Selecting a crystal from films with (11-20) faces by its surface energy

Which of 10 films with (11-20) faces has a surface energy of 1.428 J/m², to within 0.100 J/m²? To answer this, the surface energy is calculated candidate by candidate with r2SCAN, using the unnamed code.

Earlier calculations provide the mean nearest-neighbour distance for every candidate, and these values are collected in the table below.

\begin{tabular}{lrrr}
\hline
candidate & crystal structure & film & mean nearest-neighbour distance (Å) \\
\hline
Zn2BeTeSe2(11-20) & P3m1 & 6.0 Å & 2.32 \\
Al3InSb3As(11-20) & R3m & 13.0 Å & 2.58 \\
HfMoCN(11-20) & P3m1 & 4.5 Å & 2.08 \\
TaNbC2(11-20) & R-3m & 7.9 Å & 2.14 \\
MgHgTe2(11-20) & R3m & 9.2 Å & 2.76 \\
WN2(11-20) & P-6m2 & 5.8 Å & 1.58 \\
KYS2(11-20) & R-3m & 4.1 Å & 2.73 \\
Zr2S(11-20) & CdI2 type & 7.0 Å & 2.53 \\
Ta2N(11-20) & P-31m & 5.3 Å & 2.07 \\
NbWSi2C4(11-20) & P3m1 & 4.7 Å & 1.89 \\
\hline
\end{tabular}

In earlier results for films with (11-20) faces, those with a larger mean nearest-neighbour distance have mostly shown a lower surface energy, and the selection of candidates relies on this.

1. The calculation for KYS2(11-20), the first candidate, yields 0.592 J/m².
2. The result is below the target, so we continue with Zr2S(11-20), a candidate with a smaller mean nearest-neighbour distance (2.53 Å), and obtain 1.749 J/m².
3. The straight line through the last two results hits the target near 2.59 Å in mean nearest-neighbour distance. Of the crystals left, Al3InSb3As(11-20) is nearest, with 2.58 Å. It comes out at 0.969 J/m².

The search ends here without a match. Judging from the results so far and the rule that guided the selection, the sought crystal should have a mean nearest-neighbour distance between 2.53 Å and 2.58 Å, yet none of the untried candidates falls within that interval. The closest result was that of Zr2S(11-20), with 1.749 J/m².